### A search among crystals of four elements for a crystal with a given maximum zone-centre phonon frequency without LO shift

The maximum zone-centre phonon frequency without LO shift of 14 crystals of four elements is to be calculated with PBEsol in the unnamed plane-wave code, one candidate at a time, until one meets 642.3 cm⁻¹ within 20.0 cm⁻¹.

Values of the mean nearest-neighbour distance from earlier calculations are available for all candidates and appear in the table that follows.

<table>
<tr><th>candidate</th><th>mean nearest-neighbour distance (Å)</th></tr>
<tr><td>GeBi2Te2Se2 (R-3m)</td><td>2.9212</td></tr>
<tr><td>ZrRu2PbO6 (P4/mmm)</td><td>2.0854</td></tr>
<tr><td>AlIn2Sb2As (P3m1)</td><td>2.6790</td></tr>
<tr><td>Ga2InAs2P (P3m1)</td><td>2.4380</td></tr>
<tr><td>Li2ScInO4 (I-4m2)</td><td>2.1231</td></tr>
<tr><td>TiAlMoC (P6_3mc)</td><td>2.2584</td></tr>
<tr><td>Ba2ZrSnO6 (Fm-3m)</td><td>2.2423</td></tr>
<tr><td>SrHfTi2O6 (P4/mmm)</td><td>2.0532</td></tr>
<tr><td>HfTa2NbC4 (C2/m)</td><td>2.2224</td></tr>
<tr><td>LaCrSbO (P4/nmm)</td><td>2.4922</td></tr>
<tr><td>Li4Ag2PbBi (R3m)</td><td>2.8620</td></tr>
<tr><td>V3Ga2WC2 (P3m1)</td><td>2.1827</td></tr>
<tr><td>Al6Ni3PtRu2 (P4/mmm)</td><td>2.5240</td></tr>
<tr><td>Cs2YCuBr6 (Fm-3m)</td><td>2.8838</td></tr>
</table>

Previous results for crystals of four elements suggest that their maximum zone-centre phonon frequency without LO shift mostly falls as the mean nearest-neighbour distance rises, being lower where the mean nearest-neighbour distance is larger. This relation guided which candidates were tried.

The first candidate is SrHfTi2O6, whose maximum zone-centre phonon frequency without LO shift comes out as 846.7 cm⁻¹.

The value exceeds the target, so the next candidate has a larger mean nearest-neighbour distance. This is TiAlMoC, with 2.2584 Å, and it gives 692.1 cm⁻¹.

To bring the result down, we choose a crystal with a larger mean nearest-neighbour distance, Ga2InAs2P at 2.4380 Å, which gives 346.4 cm⁻¹.

Taken together, the results so far and the rule that guided the search place the wanted crystal at a mean nearest-neighbour distance between 2.2584 Å and 2.4380 Å, yet none of the candidates still untried falls in that interval. The closest result came from TiAlMoC, at 692.1 cm⁻¹, and the search ends here after three runs.